# Which of the crystals that contain mercury reaches a given effective electron mass

Among 12 crystals that contain mercury, the search looks for one with an effective electron mass of 0.05 mₑ (within 0.01 mₑ). Each candidate is calculated separately with AM05 in SIESTA. For each candidate, the band gap is already known from previous calculations. These values are listed below.

```
candidate     structure  band gap (eV)
Rb2HgF4          I4/mmm            2.2
Zn2HgS3            P3m1            0.8
MgCd4HgS6            Cm            1.3
Mg3Hg3SeS5           Cm            0.8
Li3Hg2SbO6         C2/m            0.7
MnHgS2               Cm            0.8
Mg3Hg3Se5S           Cm            0.5
MgCd4HgSe3S3         Cm            0.9
MgCd2HgSe4           Cm            0.7
MgCd4HgSe6           Cm            0.7
MgCd4HgSeS5          Cm            1.2
Hg3PbS4           P-43m            0.9
```

For crystals that contain mercury, the band gap and the effective electron mass have mostly risen together in earlier results. Those with a larger band gap tend to have a larger effective electron mass, and this guides the choice.

The first candidate is Mg3Hg3SeS5, and its effective electron mass comes out as 0.10 mₑ. To bring the result down, the search picks a crystal with a smaller band gap: MgCd2HgSe4 (0.7 eV). It gives 0.08 mₑ. Too high, so the next choice is Mg3Hg3Se5S, whose band gap is smaller (0.5 eV). The result is 0.06 mₑ. With this result the search is complete. It took three runs in total.